### Selecting from crystals of four elements by Debye temperature

Using MACE-MPA-0+D3(BJ) in MACE 0.3.16, we calculate the Debye temperature of 11 crystals of four elements one at a time until we find one that reaches 261 K within 20 K. The table below lists the mean atomic mass of every candidate, which is known in advance.

```json
[
  {"candidate": "Zr5HfSi2O16 (I-4m2)", "mean atomic mass (u)": 39.45},
  {"candidate": "Li2NbVO6 (R-3)", "mean atomic mass (u)": 25.37},
  {"candidate": "Na2InAgO2 (I4mm)", "mean atomic mass (u)": 50.11},
  {"candidate": "AlGaCu2O4 (R-3m)", "mean atomic mass (u)": 35.97},
  {"candidate": "AlGa2In2Sb5 (R3m)", "mean atomic mass (u)": 100.49},
  {"candidate": "ScAlGa2N4 (P-42m)", "mean atomic mass (u)": 33.43},
  {"candidate": "TaPb2BiO6 (C2/m)", "mean atomic mass (u)": 90.03},
  {"candidate": "InCdAgSe3 (Cm)", "mean atomic mass (u)": 95.34},
  {"candidate": "Mg6SiGeSn (Imm2)", "mean atomic mass (u)": 40.58},
  {"candidate": "Na2TaNbO6 (P4/mmm)", "mean atomic mass (u)": 41.58},
  {"candidate": "Ge2SnS2O4 (P1)", "mean atomic mass (u)": 43.57}
]
```

For crystals of four elements, earlier results suggest that the mean atomic mass and the Debye temperature tend to move in opposite directions: a higher mean atomic mass mostly comes with a lower Debye temperature. This helps us choose among the candidates. For the first candidate, AlGa2In2Sb5, the Debye temperature comes to 211 K. Since the value is too low, the search turns to a lower mean atomic mass, choosing InCdAgSe3 (95.34 u). It gives 146 K. Against the rule of thumb, the result for InCdAgSe3 moved away from the target, so the mean atomic mass alone does not settle the matter. We proceed with the next step. To raise the result, a candidate with a lower mean atomic mass is selected: TaPb2BiO6 (90.03 u), giving 268 K. That falls within the tolerance, so the search ends here with this crystal after three runs.